Using SIESTA 5.4.2 with vdW-DF-cx, we change the pressure for LaYO3 (P3m1) until its mean nearest-neighbour distance lies within 0.002 Å of 2.306 Å. Only 0, 2.5, 5, 7.5 and 10 GPa are available as settings for the runs.

At 0 GPa, the first result is 2.318 Å. The value so far is too high. Since pressure usually brings the atoms closer together, the next setting is 5 GPa, which gives 2.298 Å.

A linear estimate based on the last two runs gives about 3.0 GPa. The closest setting available is 2.5 GPa, with 2.307 Å. After three runs, the search ends at 2.5 GPa with 2.307 Å, which meets the target of 2.306 Å.